Finding the biaxial strain in the (111) plane that gives ZnSe (zinc blende) a chosen band gap

For ZnSe (zinc blende), the band gap should reach 0.997 eV, give or take 0.020 eV. The setting varied is the biaxial strain in the (111) plane, and each run uses PBE in VASP 6.6.1. Runs are available only at the following settings: 0, +1, +2 and +3 %.

The search starts at 0 %, which gives 1.145 eV. Since the first value, taken at one end of the available settings, was too high, the remaining candidates all lie on a single side. Next comes +1 %, and it gives 1.037 eV. That moved in the right direction, though not far enough. The next run, at +3 %, gives 0.852 eV. The results at +1 % and +3 % bracket the target. A run at +2 %, in between, gives 0.938 eV. The search ends without a match. Settings +1 % and +2 % are neighbours, and the target of 0.997 eV falls between their results, yet both miss the tolerance. The nearer one is +1 %, which gives 1.037 eV. Drawing a straight line between the two results puts 0.997 eV at roughly +1.4 %.